The search varies the strain along [001] under uniaxial stress until the volume per atom of ZrTi3N4 (Pm-3m) matches 10.11 Å³ within 0.01 Å³, using PBEsol in VASP. Runs are possible at -2, -1, 0, +1 and +2 % only.

At 0 %, the first calculation gives 10.05 Å³.

The current value is too low. It is known that stretching a crystal usually gives it more volume. This points the search to +1 %, and the run there gives 10.11 Å³.

This lies within the tolerance, so the search stops here.